Here we search for the strain along [11-20] under uniaxial stress at which the static permittivity of ZnGeO3 (R3c) equals 18.21 to within 0.09, using r2SCAN in the unnamed code. Calculations are only available at the following settings: -2, -1, 0, +1 and +2 %.

We start at 0 %, which gives 17.95. Too low so far. Since one run gives no direction, we add a run at -2 % and get 17.31. A linear estimate based on the last two runs gives about +0.8 %. The closest available choice is +1 %, which yields 18.40. The search ends without a match. Results for 0 % and +1 %, two neighbouring settings, fall on either side of 18.21, and neither is close enough. The nearest is +1 %, which gave 18.40. Interpolating linearly between them gives about +0.6 % for the target.